Calculations with MACE-MPA-0, carried out in MACE, are used to find the share of Sn replaced by C that brings the density of Si5Sn (P3m1) to 2.47 g/cm³, within 0.03 g/cm³. Runs exist for 0, 25, 50, 75 and 100 % only.

The search begins at 0 %, with a result of 3.14 g/cm³. Too high a value at the very first setting, which lies at one end of the range, leaves settings on one side only. Of these, 25 % is tried next and gives 3.05 g/cm³. The direction was right but the step too small. At 50 %, further on, the result is 2.91 g/cm³. The last step went the right way but not far enough, so the next run goes further, to 100 %. It gives 2.47 g/cm³. That result meets the target of 2.47 g/cm³ within the tolerance, so no further runs are needed.

Listed in order of execution, the runs are as follows.

```
share replaced (%)	density (g/cm³)
0	3.14
25	3.05
50	2.91
100	2.47
```